At which pressure does WO3 (P6/mmm) have a minimum direct gap of 1.30 eV, within 0.01 eV? Calculations with PBEsol in SIESTA provide the answer. The calculations can only be run at the following settings: 0, 5, 10 and 20 GPa.

The search begins at 20 GPa, where the value is 1.36 eV. Since the first run, made at the end of the range, gave a value that was too high, every setting that could lower it lies on the same side. We take 5 GPa next and find 1.29 eV. This result is close enough to the target of 1.30 eV, and the search stops after two runs. By interpolation between the runs, exactly 1.30 eV corresponds to about 7.14 GPa.